Which of the crystals of space group P1 has the wanted density

Which of 15 crystals of space group P1 has a density of 6.2 g/cm³, within 0.2 g/cm³? The density is calculated with PBEsol in VASP 6.6.1, one candidate at a time.

The following table gives the known mean atomic mass of every candidate.

```
candidate      mean atomic mass (u)
La3Y3TaNbSe14                  93.8
La9Pd4Pt2                     137.7
Zn2Si2SbAsP2                   55.7
Zn2CdSe2S                      72.2
MgZnIn2Si2N6                   38.3
Zn2Ge2SbAsP2                   66.8
ZrCdAu6SeS5                   116.1
GaInAu2S6                      77.1
SiSn3                          96.1
YSc2AlN4                       32.7
Si3SnSe4S4                     53.9
YAl2Ga2InN6                    40.1
Zn2Sn2SbAsP2                   78.4
Mg3ZnHg2Se6                    84.4
AlGa6InAs4P4                   61.5
```

Earlier data on crystals of space group P1 show a tendency that helps here. Those with a higher mean atomic mass mostly also have a higher density, and the next candidate is chosen accordingly. We begin with YSc2AlN4. Its density comes out as 4.7 g/cm³. Since the result lies below the target, we turn to a crystal with a higher mean atomic mass. This is Zn2Ge2SbAsP2, at 66.8 u, and it gives 5.0 g/cm³. The result falls short, and the next choice is La3Y3TaNbSe14, whose mean atomic mass of 93.8 u is higher. It yields 6.1 g/cm³. This crystal meets the target of 6.2 g/cm³, and the search stops after three runs.